**Choosing the biaxial strain in the (0001) plane that gives AlGaIn2O6 (R3) a target minimum direct gap**

Suppose we need AlGaIn2O6 (R3) with a minimum direct gap of 2.109 eV, within 0.040 eV. Which biaxial strain in the (0001) plane achieves this? Calculations with PBEsol in Quantum ESPRESSO 7.5 will tell. Calculations are available only at the following settings: -1.2, 0, +1.2 and +2.4 %.

At 0 %, the first result is 2.309 eV. So far the value is above the target. A second point at -1.2 % gives 2.392 eV.

Fitting a straight line to the last two results puts the target at roughly +2.9 %. Running at +2.4 %, the nearest setting, gives 1.997 eV. A straight line through the last two runs reaches the target at about +1.4 %. The nearest available setting is +1.2 %, which gives 2.175 eV. The settings +1.2 % and +2.4 % are neighbours, and the target of 2.109 eV lies between their results, yet neither result is close enough. The nearer one is +1.2 %, with 2.175 eV. A straight line between the two results reaches the target at about +1.6 %.